Runs with LDA in GPAW 26.7.0 were made to find the biaxial strain in the (0001) plane at which Cd4TeS3 (P3m1) had a mean nearest-neighbour distance of 2.498 Å, within 0.001 Å. Only the settings -3.6, -2.4, -1.2 and 0 % were available for the runs.

The first run, at -2.4 %, gave 2.506 Å.

The current value was too high, and stretching a crystal usually moves its atoms apart. Accordingly, -3.6 % was chosen as the next setting. Its run gave 2.498 Å. This value was accepted as within the tolerance, which ended the search.